The task is to find, among 15 crystals of space group Pm, one with a bulk modulus of 227 GPa within 2 GPa. Candidates are calculated one after another using PET-OMat-S+D3(BJ) in UPET.

Earlier calculations give the mean nearest-neighbour distance of each candidate, as listed in the table below.

| candidate | mean nearest-neighbour distance (Å) |
|---|---|
| GaIn3S4 | 2.458 |
| AlGaInSbAs2 | 2.529 |
| W3MoTe2Se4S2 | 2.503 |
| GaIn3Se4 | 2.590 |
| Mg4TeSe2S | 2.526 |
| AlGaInSb2As | 2.589 |
| BiSb3Te3Se3 | 2.929 |
| Ga2In2Sb2AsP | 2.515 |
| Ga2B2Sb2AsP | 2.219 |
| ScAl4Ga2InP8 | 2.376 |
| Hf2TeSeS2 | 2.611 |
| Si5GeN8 | 1.740 |
| Al2InBSb4 | 2.505 |
| InSb3Te4Se2 | 2.919 |
| Cd3Hg3Te4S2 | 2.689 |

Earlier results for crystals of space group Pm show that those with a larger mean nearest-neighbour distance mostly have a lower bulk modulus, and we use this to guide the choice. First, W3MoTe2Se4S2 is calculated, giving a bulk modulus of 58 GPa. Since the value is too low, we try Si5GeN8, whose mean nearest-neighbour distance is smaller at 1.740 Å. The result is 227 GPa. This crystal meets the requirement, so no further candidates need to be checked.